My question here is which of 10 films with (11-20) faces that contain sulfur reaches an electron affinity of 3.12 eV, with a tolerance of 0.04 eV. I answered it by calculating candidates one after another with PBE0@PBE in GPAW 26.7.0. The geometries come from an earlier relaxation with PBEsol.

Earlier calculations provide the band gap of every candidate, and I collect them here.

| candidate | crystal structure | film | band gap (eV) |
|---|---|---|---|
| GaInS3(11-20) | R3c | 12.7 Å | 3.158 |
| Cd2SeS(11-20) | P3m1 | 4.2 Å | 3.856 |
| Zn3Hg2SeS4(11-20) | – | 8 Å, Se at the surface | 3.085 |
| Zn3Hg2S5(11-20) | – | 8 Å, S at the surface | 3.145 |
| Sr2SO(11-20) | R-3m | 3.9 Å | 3.967 |
| Zn2TeS(11-20) | R3m | 6.1 Å | 3.307 |
| LiGaS2(11-20) | – | 8 Å, S at the surface | 3.962 |
| Zn3TeSeS(11-20) | P3m1 | 8.1 Å | 3.517 |
| MgZnSeS(11-20) | P3m1 | 6.0 Å | 4.478 |
| Li2Ga2S3O(11-20) | – | 8 Å, O at the surface | 4.160 |

In earlier results for films with (11-20) faces that contain sulfur, the band gap and the electron affinity have mostly moved in opposite directions, a larger band gap going with a smaller electron affinity. I follow this trend in picking the next candidate.

1. The first candidate is Li2Ga2S3O(11-20), with an electron affinity of 2.79 eV.
2. The result is below the target. Moving to a smaller band gap, I took Sr2SO(11-20), at 3.967 eV, which gives 1.37 eV.
3. Against the tendency I had assumed, Sr2SO(11-20) moves the value away from the target. This shows that the band gap does not determine everything. The search continues. As the value is too low, I went on to Zn3Hg2S5(11-20), whose band gap of 3.145 eV is smaller. The calculation gives 3.77 eV.
4. On a linear estimate, the target corresponds to a band gap of about 3.368 eV. Among the candidates not yet tried, Zn2TeS(11-20) is closest with 3.307 eV. Its result is 3.15 eV.

I stop here, since this crystal meets the target of 3.12 eV.